We look for a minimum direct gap of 3.4 eV, to within 0.1 eV, among 14 crystals of space group Pmm2, calculating the candidates one by one with LDA in SIESTA 5.4.2. The following table summarises what earlier calculations tell us about the formation energy of each candidate.

| candidate | formation energy (eV/atom) |
|---|---|
| Nb2O5 | -3.0251 |
| MgHgTeSe | -0.5758 |
| BaHf2PbO6 | -3.4361 |
| WMo3Te8 | -0.2000 |
| BeCd2HgTe4 | -0.1931 |
| BaCaHf2O6 | -3.8307 |
| ZnSn3O4 | -1.4289 |
| ScTaSn2O6 | -2.7313 |
| WMo3Se8 | -0.6914 |
| BaSrZr2O6 | -3.8634 |
| TaSn2BiO6 | -1.9644 |
| TaPb2BiO6 | -1.9906 |
| MgZnTeSe | -0.6895 |
| ScAlSb2O6 | -2.4722 |

Within crystals of space group Pmm2, earlier results show the formation energies and minimum direct gaps mostly moving in opposite directions, with a higher formation energy usually meaning a smaller minimum direct gap. This is what guides our choice. The first candidate is TaSn2BiO6, and its minimum direct gap comes out as 1.5 eV. That is too low, so next comes a crystal with a lower formation energy: BaSrZr2O6, whose formation energy is -3.8634 eV/atom. It gives 3.4 eV. The result for BaSrZr2O6, 3.4 eV, is close enough to 3.4 eV. It took two runs.